### Which of the crystals that contain zirconium has the wanted density of states near the Fermi level?

Using PBEsol in GPAW 26.7.0, we search 13 crystals that contain zirconium for one with a density of states near the Fermi level of 0.170 states/eV per atom, allowing a deviation of 0.040 states/eV per atom. Candidates are calculated one at a time. We start from the mean nearest-neighbour distance of each candidate, which earlier calculations have already provided:

```
candidate,structure,mean nearest-neighbour distance (Å)
ZrNb2,I4/mmm,2.83
ZrTiInC,P-6m2,2.40
ZrPtSi2,Pmn2_1,2.58
Zr3HfSi2Ge2,Pm,2.63
ZrTaC2,R-3m,2.25
ZrMoSiC,R3m,2.28
Zr6ZnNi,Pm-3,2.73
CaZrPt4,F-43m,2.81
ZrHfSiC,P4/mmm,2.50
ZrTaC2,Pmmm,2.25
Zr2CoCu,Pm,2.63
Zr6ZnPd,Pm-3,2.78
ZrHf2CN2,I4mm,2.26
```

For crystals that contain zirconium, a larger mean nearest-neighbour distance has mostly gone together with a higher density of states near the Fermi level in earlier results, and this helps us decide which candidate to try.

For ZrPtSi2, the first candidate, the calculated density of states near the Fermi level is 0.285 states/eV per atom. Since the result is above the target, we look for a smaller mean nearest-neighbour distance. ZrHfSiC, at 2.50 Å, gives 0.192 states/eV per atom. This result meets the tolerance, so this crystal is the one we wanted.